Target: an electron affinity of 4.735 eV, within 0.080 eV, from a pool of 12 films with (11-20) faces. Each run covers one candidate, using r2SCAN in the unnamed plane-wave code. Geometries were relaxed with PBEsol before the runs reported here. From earlier calculations, the band gap of every candidate is already known:

```
candidate         crystal structure             film  band gap (eV)
Zn3CdO4(11-20)                 P3m1            8.2 Å          1.333
ZnS(11-20)                      R3m            7.6 Å          3.199
GaIn3N4(11-20)                  R3m            8.6 Å          0.685
GeSn(11-20)                    P3m1  6.5 Å, H-capped          1.109
Ga2AsN(11-20)                   R3m            5.4 Å          0.629
MgZn2CdS4(11-20)               P3m1            9.8 Å          2.838
Si2Ge3Sn(11-20)                P3m1  4.0 Å, H-capped          2.303
SiGe2Sn(11-20)                 P3m1  4.1 Å, H-capped          2.857
Zn3Hg2S5(11-20)                 R3m            7.8 Å          1.827
Pb3TeSeS(11-20)                P3m1            4.3 Å          1.823
Ge3Sn(11-20)                   P3m1  4.2 Å, H-capped          2.828
SiGeSn(11-20)                  P3m1  8.3 Å, H-capped          1.290
```

Among films with (11-20) faces, a larger band gap has mostly gone with a smaller electron affinity in earlier results, and the search uses this as a guide.

The first candidate is ZnS(11-20), with an electron affinity of 3.215 eV. Below target, so we choose a smaller band gap. Zn3CdO4(11-20) (1.333 eV) gives 4.702 eV. The search is therefore over: this crystal meets 4.735 eV.